The question for TiSiC2 (P3m1) is at which biaxial strain in the (0001) plane its minimum direct gap reaches 1.652 eV, within 0.008 eV. I am answering it with r2SCAN calculations in GPAW. I have set up calculations at -1.5, 0, +1.5 and +3 % only. Settings between these values are not possible.

I started at +1.5 %, which gives 1.715 eV.

That is too high, but from one run I cannot yet say which way the setting should change. A second run at -1.5 % gives 1.637 eV.

Between -1.5 % and +1.5 % the value must pass the target, so I calculated at 0 % next and got 1.676 eV.

The search stops here without success. Between the neighbouring settings -1.5 % and 0 %, the result passes the target of 1.652 eV, but neither of them comes within the tolerance. Of the two, -1.5 % is closer, giving 1.637 eV. Linear interpolation between their results puts the target at about -0.9 %.